Calculations with PBE in Quantum ESPRESSO 7.5, one candidate at a time, look for a formation energy of -0.700 eV/atom within 0.090 eV/atom among 12 crystals of four elements.

Each candidate with its mean atomic mass, known beforehand:

| candidate | mean atomic mass (u) |
|---|---|
| Cs2Tl2Cl3F3 (R3m) | 83.8 |
| CoPtIr2Si4 (Pm) | 93.8 |
| TiV2WGe8 (C222) | 76.2 |
| In4Sb2AsP (P1) | 101.1 |
| K2Si2Pb2O7 (P-3) | 50.8 |
| ZnHg2Te2Se (I-4m2) | 133.5 |
| Nb2VCN2 (I4/mmm) | 46.1 |
| Tl2CdGeTe4 (I-42m) | 138.0 |
| Ca3VSbO7 (I4mm) | 33.7 |
| Al2Ni2PtRu (P4mm) | 77.9 |
| Sn4PbTe2S3 (R3m) | 103.3 |
| LuYV2O8 (I-4m2) | 41.1 |

Among crystals of four elements, those with a higher mean atomic mass have mostly had a higher formation energy in earlier results, which guides the search. Starting with Tl2CdGeTe4: formation energy -0.268 eV/atom. The result is too high, which points to a lower mean atomic mass. The next candidate is therefore ZnHg2Te2Se, with a mean atomic mass of 133.5 u, and it gives -0.256 eV/atom. The result for ZnHg2Te2Se runs against the rule of thumb, showing that more than mean atomic mass matters. The search continues. Since the value is too high, Sn4PbTe2S3 is chosen for its lower mean atomic mass of 103.3 u. Its result is -0.379 eV/atom. Above the target, so a lower mean atomic mass is tried next. CoPtIr2Si4, at 93.8 u, gives -0.656 eV/atom. Match found after four runs: this crystal meets -0.700 eV/atom within tolerance.